Among 14 crystals of space group P-3m1, one with an effective electron mass of 0.53 mₑ (tolerance 0.04 mₑ) is wanted. Candidates are calculated singly with PBEsol in Quantum ESPRESSO 7.5.

Previous calculations provide the band gap of every candidate, as listed below.

```
candidate   band gap (eV)
Ti2CN4                0.9
CaAl2C2               0.7
K2PtC2                0.9
Li2SnO2               0.8
Li2ZrN2               1.7
BaSr2Ti3O9            1.8
SrCa2N2               1.7
Zr2CN4                2.0
Mg3SO2                0.4
Hf2CN4                2.5
LiSbTe2               0.5
Ba3Nb2PbO9            2.2
YGaCu2O4              0.6
Rb3BrCl2              4.4
```

For crystals of space group P-3m1, earlier results link a larger band gap to a larger effective electron mass in most cases. This trend guides which candidate is tried next. Starting with Li2ZrN2, we obtain an effective electron mass of 0.71 mₑ. Since the value is too high, we choose Ti2CN4, whose band gap is smaller at 0.9 eV. The result is 1.18 mₑ. Ti2CN4 goes against the rule of thumb: its result is further from the target, so other factors besides the band gap matter. Since the value is too high, we choose Mg3SO2, whose band gap is smaller at 0.4 eV. The result is 0.28 mₑ. The last two results, on a straight line, reach the target at a band gap of about 0.5 eV. We take LiSbTe2 (0.5 eV), the nearest remaining, and get 0.13 mₑ. This runs against the rule of thumb. The result for LiSbTe2 lies further from the target, so the band gap does not tell the whole story. Since the value is too low, we choose CaAl2C2, whose band gap is larger at 0.7 eV. The result is 0.38 mₑ. The value falls short. Li2SnO2, with a larger band gap of 0.8 eV, is tried next and gives 0.52 mₑ. This is the crystal the search was looking for.